## Pressure as a control on the lattice parameter b of Ti7C2N5 (C2/m)

The aim here is to find the pressure at which Ti7C2N5 (C2/m) attains a lattice parameter b of 2.98 Å, to within 0.01 Å. The lattice parameter b is computed with LDA in SIESTA. It should be kept in mind that the calculations were restricted to 0, 4, 8 and 12 GPa.

At 4 GPa, the initial run returns 2.96 Å.

The current value is too low, and the physics offers a clear guide here: pressure usually shortens the lattice parameters. Following this, the search turns to 0 GPa, where the value is 2.98 Å. That result is close enough to the target, so no further runs are needed. In total the search took two runs.